Searching crystals of three elements for a chosen band gap

Among 17 crystals of three elements, one was sought with a band gap of 4.6 eV, within 0.2 eV. The HSE06 calculations, run in VASP 6.6.1, took one candidate at a time. Before these calculations, the crystal structures had been relaxed with PBE.

The table gives the mean atomic mass of each candidate, known in advance.

```
candidate          mean atomic mass (u)
GaAl3N4 (Cm)                         26
LaCeBr6 (P-6)                        95
PbAs2O6 (P-31m)                      50
Ga2AsP (P3m1)                        61
ZrSiO4 (Cmmm)                        31
AlIn3N4 (R3m)                        53
CsCu3O2 (P-3m1)                      59
KCO2 (Pbam)                          21
LiErO2 (I4_1/amd)                    52
AlGa3S6 (Cm)                         43
Mg3ZnS4 (P-43m)                      33
Si3Ge3N8 (R3)                        30
Li5TaO5 (C2/m)                       27
Mg3CdSe4 (P-43m)                     63
Cs2ReCl6 (Fm-3m)                     74
Tl3S3N (R3m)                        103
MnCdTe2 (P3m1)                      106
```

The choice of candidates drew on a pattern seen earlier in crystals of three elements: where the mean atomic mass was higher, the band gap was mostly smaller.

Mg3ZnS4 was calculated first. Its band gap came to 4.0 eV. Too low, and the search moved to a lower mean atomic mass, choosing KCO2 (21 u), which gave 4.5 eV. The calculation for KCO2 gave 4.5 eV, within the tolerance, so the search ended there after two runs.